**Minimum direct gap across crystals of space group P3m1: a screening study**

The question is which of 15 crystals of space group P3m1 has a minimum direct gap of 3.09 eV, within 0.10 eV. The minimum direct gap is calculated for one candidate at a time with PW91 in VASP. For each candidate, the formation energy is already known from earlier calculations:

```json
[
  {"candidate": "Mg3SeS2", "formation energy (eV/atom)": -1.402},
  {"candidate": "Mg2Zn2SeS3", "formation energy (eV/atom)": -1.109},
  {"candidate": "ZrHfSiO6", "formation energy (eV/atom)": -2.864},
  {"candidate": "BaGeCO", "formation energy (eV/atom)": -0.609},
  {"candidate": "Zn2CdHgS4", "formation energy (eV/atom)": -0.574},
  {"candidate": "BaTiCO", "formation energy (eV/atom)": -1.225},
  {"candidate": "Zn6Te2Se3S", "formation energy (eV/atom)": -0.619},
  {"candidate": "ZrHfSnO6", "formation energy (eV/atom)": -2.858},
  {"candidate": "LaScO3", "formation energy (eV/atom)": -3.438},
  {"candidate": "LaYO3", "formation energy (eV/atom)": -3.561},
  {"candidate": "ZrHfTiO6", "formation energy (eV/atom)": -3.289},
  {"candidate": "Mg2Zn4Se5S", "formation energy (eV/atom)": -0.909},
  {"candidate": "Ga2InAsP2", "formation energy (eV/atom)": -0.321},
  {"candidate": "LaAlO3", "formation energy (eV/atom)": -2.870},
  {"candidate": "Zn3TeSeS", "formation energy (eV/atom)": -0.624}
]
```

Guiding the choice is a trend seen in earlier results for crystals of space group P3m1, where a higher formation energy mostly goes with a smaller minimum direct gap. The first candidate is Mg2Zn2SeS3, with a minimum direct gap of 1.86 eV. This is too low, so a crystal with a lower formation energy is next: ZrHfSnO6, with -2.858 eV/atom. It gives 3.03 eV. With this result, the crystal sought has been found.